We look for a crystal with a density of 6.492 g/cm³, within 0.100 g/cm³, among 9 crystals of space group Cm. Each candidate is calculated separately with PBEsol, using GPAW.

The mean atomic mass is already known for each candidate and is listed in the following table.

```
candidate,mean atomic mass (u)
Li2Ga2Se3S,52.79
Ge3PbSe4,92.62
AlInS3,47.60
Co2WSiO7,40.16
ZrSnSe2S2,72.00
In2BiSbSe2S2,97.81
Ta2W4C5N,97.61
Ba4Y2ScSbSe10,93.53
Al4W,58.35
```

Previous work on crystals of space group Cm indicates that a higher mean atomic mass usually accompanies a higher density. This relation helps decide which candidate to try next.

Starting with Li2Ga2Se3S, we obtain 3.946 g/cm³.

The result lies below the target, so the next choice is ZrSnSe2S2, with a higher mean atomic mass of 72.00 u. This gives 4.876 g/cm³.

The value is below the target. The next candidate therefore has a higher mean atomic mass: Ge3PbSe4, at 92.62 u, gives 6.510 g/cm³.

That value is close enough to the target of 6.492 g/cm³, so this crystal is the one sought.